## Finding the biaxial strain in the (0001) plane at which SnS2 (CdI2 type) reaches a chosen volume per atom

At what biaxial strain in the (0001) plane does the volume per atom of SnS2 (CdI2 type) come to 22.331 Å³, within 0.020 Å³? Calculations with PBE+D3(BJ) in Quantum ESPRESSO 7.5 will settle this. It is worth stating the constraint explicitly: the only settings available for runs are -1, -0.5, 0, +0.5 and +1 %.

The first calculation is done at 0 %. It gives 22.465 Å³.

The value so far is too high. Since stretching a crystal usually gives it more volume, the next setting should lie on the side this indicates, and so we take -0.5 %, which gives 22.342 Å³. That meets the tolerance, and we can stop after two runs.